**Energy above the undeformed crystal of BeTe (zinc blende) tuned by shear strain ε_xy**

Goal: an energy above the undeformed crystal of 0.4 meV/atom (within 0.1 meV/atom) for BeTe (zinc blende), to be reached by adjusting the shear strain ε_xy. All runs used PBEsol in the unnamed code. Only the settings +0.29, +0.57, +0.86, +1.14, +1.43, +1.71 and +2 % were available for runs.

Started at +0.86 %. Result: 1.0 meV/atom. The value so far was too high. Since the energy rises as the crystal is deformed further, the next run used +0.29 %, on the side this pointed to, and gave 0.1 meV/atom. Between +0.29 % and +0.86 % the result crossed the target, so +0.57 % was tried next, giving 0.4 meV/atom. This result was close enough to the target of 0.4 meV/atom, within the tolerance, and the search was finished.